**Finding the thickness of a film with (11-20) faces that gives ZrZnN2 (P3m1) a target electron affinity**

We want the thickness of a film with (11-20) faces at which ZrZnN2 (P3m1) has an electron affinity of 2.63 eV, give or take 0.01 eV. The runs below use LDA in CP2K. Before these calculations, the structures had been relaxed with a different method, HSE06. The choice is limited to 4.9, 6.5, 8.2 and 9.8 Å, so any answer has to be one of those.

At 9.8 Å the result is 2.57 eV. Too low on the first try, and that try was already at one end of the range. So the remaining candidates all lie on one side, and the next run uses 6.5 Å, giving 2.66 eV.

With the target bracketed by 6.5 Å and 9.8 Å, the next step is 8.2 Å, which gives 2.63 eV. That meets the target within the tolerance, and the search ends here.